## Selecting a crystal from films that contain lead by its band gap

Goal: one of 15 films that contain lead with a band gap of 2.538 eV, within 0.100 eV. Candidates are calculated singly with PBEsol in VASP 6.6.1.

Earlier calculations provide the mean nearest-neighbour distance for all candidates, as follows.

| candidate | crystal structure | film | mean nearest-neighbour distance (Å) |
|---|---|---|---|
| PbSbAsO6(11-20) | P312 | 7.7 Å | 1.90 |
| ZrTiPb2O6(010) | Amm2 | 16.0 Å | 2.03 |
| Cd2SnPb2S5(11-20) | R3m | 8.0 Å | 2.58 |
| LiPb(110) | CsCl type | 14.9 Å | 3.03 |
| PbSe(001) | rock salt | 12.2 Å | 2.87 |
| PbClF(100) | P4/nmm | 8.1 Å | 2.52 |
| SrHf2PbO6(100) | I-42m | 11.4 Å | 2.11 |
| PbBi(010) | – | 13 Å, Pb at the surface | 3.19 |
| Cd3Ge5Pb2N10(11-20) | – | 8 Å, Pb at the surface | 1.93 |
| SnPb4Te4Se(11-20) | R3m | 4.5 Å | 2.94 |
| MgPbO2(100) | P4/nmm | 4.0 Å | 2.09 |
| HgPbTeS(11-20) | R3m | 9.6 Å | 2.65 |
| SnPb4Te5(11-20) | R-3m | 6.8 Å | 3.11 |
| SnPbOF2(100) | Pmmn | 15.9 Å | 2.24 |
| Sn3PbO8(100) | Cmmm | 10.2 Å | 2.04 |

In earlier results for films that contain lead, the band gap mostly went down when the mean nearest-neighbour distance went up. This guides the search.

My first run is for MgPbO2(100), and the result is 1.850 eV.

Too low, so I move to a smaller mean nearest-neighbour distance and pick PbSbAsO6(11-20) (1.90 Å). The result is 2.505 eV.

This crystal meets the target, and I end the search.